### Which of the crystals that contain antimony has the wanted density

Using r2SCAN in the unnamed plane-wave code, we calculate the density of 10 crystals that contain antimony one at a time until one lies within 0.100 g/cm³ of 5.368 g/cm³. The mean atomic mass of every candidate is already known and is listed below.

```
candidate             mean atomic mass (u)
Ga3InSb4 (R3m)                         101
CoSbS (Pmn2_1)                          71
KLiNbSbO6 (R3)                          36
GaIn3Sb2AsP (Pm)                        95
AlGaSbP (R3m)                           62
AlGa3SbP3 (Pmm2)                        56
Cu2Ag10Sn3Sb (Pm)                      105
NbSbO4 (P2_1/c)                         46
In5SbAs3P (R3m)                         95
ZnSnSbP (I2_12_12_1)                    84
```

Among crystals that contain antimony, a higher mean atomic mass has mostly gone with a higher density in earlier results. The search uses this to choose candidates.

1. For ZnSnSbP, the first candidate, the calculation gives 5.215 g/cm³.
2. The result falls short of the target. We pick a crystal with a higher mean atomic mass, GaIn3Sb2AsP at 95 u, and obtain 5.398 g/cm³.

With this result the target of 5.368 g/cm³ is met, and the search among the crystals is complete.